Which of 9 crystals of space group P2_1/m reaches a Young's modulus of 13 GPa, within 2 GPa? We answer this with PET-MAD-S 1.6+D3(BJ) in UPET, calculating one candidate at a time. Earlier calculations supply these values of the mean nearest-neighbour distance for the candidates:

```json
[
  {"candidate": "AlB3P2N2", "mean nearest-neighbour distance (Å)": 1.71},
  {"candidate": "Mo2TeSe2S", "mean nearest-neighbour distance (Å)": 2.49},
  {"candidate": "Sb2SeSI2", "mean nearest-neighbour distance (Å)": 2.74},
  {"candidate": "HfTiN2Cl2", "mean nearest-neighbour distance (Å)": 2.19},
  {"candidate": "GeSn2N4", "mean nearest-neighbour distance (Å)": 1.92},
  {"candidate": "TiS3", "mean nearest-neighbour distance (Å)": 2.24},
  {"candidate": "ZrS3", "mean nearest-neighbour distance (Å)": 2.33},
  {"candidate": "MgCdI4", "mean nearest-neighbour distance (Å)": 2.75},
  {"candidate": "W2TeSe3", "mean nearest-neighbour distance (Å)": 2.56}
]
```

Among crystals of space group P2_1/m, a larger mean nearest-neighbour distance mostly goes with a lower Young's modulus, according to earlier results. The search uses this to pick candidates.

1. The search begins with ZrS3, which gives 63 GPa.
2. The result exceeds the target. We pick Sb2SeSI2, with a larger mean nearest-neighbour distance of 2.74 Å, and obtain 27 GPa.
3. Since the value is too high, we move to a larger mean nearest-neighbour distance and calculate MgCdI4 (2.75 Å), which yields 14 GPa.

This is the crystal the search looks for, so the search stops.